# Share of S replaced by Se and the volume per atom of HfS2 (CdI2 type)

At which share of S replaced by Se does the volume per atom of HfS2 (CdI2 type) reach 23.6 Å³, within 0.1 Å³? Calculations with PBE+D3(BJ) in VASP answer this question. Calculations can only be run at 0, 12.5, 50, 75 and 100 %.

A first run at 0 % results in 21.5 Å³.
A value that is too low, from a first run at an extreme setting, leaves settings on one side only. Next in line was 50 %, which gave 22.9 Å³.
A straight line through the last two runs reaches the target at about 75 %. The nearest available setting is 75 %, which gives 23.6 Å³.
That is close enough to 23.6 Å³, so the search stops after three runs.